The aim is to find the share of Si replaced by Al at which Si4Ge3C (P-43m) attains a lattice parameter a of 5.254 Å, to within 0.002 Å. Calculations with PBEsol in Quantum ESPRESSO 7.5 provide the answer. Only the settings 0, 6.25, 12.5 and 25 % enter the calculations, so the answer must come from among them.

The first run, at 6.25 %, gives 5.241 Å. We need a second point to find the direction, as the result is too low. At 25 %, the calculation yields 5.261 Å. From the last two runs, a linear estimate gives about 18.4 %. The nearest setting we can use is 12.5 %, which yields 5.249 Å. Neither 12.5 % nor 25 % brings the result within the tolerance, although the target of 5.254 Å lies between their values. The search therefore reports 12.5 % as the closest, with 5.249 Å, and estimates from a straight line between the two that the target lies at about 17.7 %.